Among 10 crystals of space group P2/m, we look for one with a Debye temperature of 369.9 K, to within 10.0 K. Calculations use PET-OMAD-S in UPET, one candidate per run. The mean atomic mass of each candidate is already known and listed below:

| candidate | mean atomic mass (u) |
|---|---|
| BaLaSi4 | 65 |
| TiNbMo2 | 83 |
| Ag3PtSn4 | 124 |
| BaNaSi4 | 45 |
| Ta3Nb | 159 |
| Cu3PtSn4 | 108 |
| Au3PtSn4 | 158 |
| Al3Cu2Ag | 53 |
| TiMo2N3 | 47 |
| Y6ScGaN8 | 48 |

For crystals of space group P2/m, earlier results show that the Debye temperature is mostly lower where the mean atomic mass is higher. We let this guide the search.

The calculation for Y6ScGaN8, our first candidate, gives a Debye temperature of 572.1 K. That result is too high, so a crystal with a higher mean atomic mass comes next: Cu3PtSn4, whose mean atomic mass is 108 u. It gives 244.1 K. Following a straight line through the last two points, we look for a mean atomic mass near 85 u. That leads to TiNbMo2 (83 u), with a result of 317.7 K. A straight line through the last two results puts the target at a mean atomic mass of about 65 u. Of the remaining candidates, BaLaSi4 comes closest, with 65 u, and gives 255.5 K. The rule of thumb fails for BaLaSi4, whose result moved away from the target. The mean atomic mass alone does not settle it, so we keep going. Because the result is too low, Al3Cu2Ag is calculated next. Its mean atomic mass of 53 u is lower, and it yields 375.3 K. This crystal meets the target, and the search ends after five runs.